### Search over biaxial strain in the (110) plane for a target volume per atom of Li2O (antifluorite)

The biaxial strain in the (110) plane is sought at which the volume per atom of Li2O (antifluorite) comes to 8.388 Å³, to within 0.010 Å³. Runs use rigid-ion Morse with LAMMPS 22 Jul 2025. Calculations are available only at 0, +0.8, +1.6 and +2.4 %.

The search begins at 0 % with a result of 8.235 Å³. The value so far is too low. Since stretching a crystal usually gives it more volume, the next run uses +0.8 %, which gives 8.313 Å³. Drawing a straight line through the last two runs puts the target near +1.57 %. The closest available setting is +1.6 %, which gives 8.394 Å³. The result meets the target of 8.388 Å³ within the tolerance. The search is complete.